Which of 11 crystals that contain indium has an elastic constant C11 of 287.0 GPa, within 9.0 GPa? The elastic constant C11 is calculated with PBEsol in VASP 6.6.1 for one candidate at a time.

Earlier calculations provide the formation energy for every candidate, as collected in the following table.

```
candidate           formation energy (eV/atom)
MgIn2GeN4 (I-4)                          -0.34
In2BiAs (P-4m2)                          -0.03
Ga4In3As7 (R3m)                          -0.23
GaInAs2 (P3m1)                           -0.22
Al3GaIn2N6 (P3m1)                        -0.78
InSb (wurtzite)                          -0.07
Ti3InN2 (P6_3/mmc)                       -1.47
In4SbAs3 (P-43m)                         -0.15
ScInCu2O4 (R-3m)                         -1.81
InCuPb2 (P4/mmm)                          0.25
InCdBiTe (R3m)                           -0.14
```

For crystals that contain indium, earlier results indicate that the elastic constant C11 is mostly lower where the formation energy is higher. The search uses this as a guide. For In2BiAs, the first candidate, the result is 71.0 GPa. The value falls short, so the choice falls on a lower formation energy: Ti3InN2 (-1.47 eV/atom) yields 347.1 GPa. Next, because the value is too high, comes Al3GaIn2N6, whose formation energy of -0.78 eV/atom is higher. Its result is 287.0 GPa. Since this is within the tolerance of the target value, this crystal is the one that was looked for, found after three runs.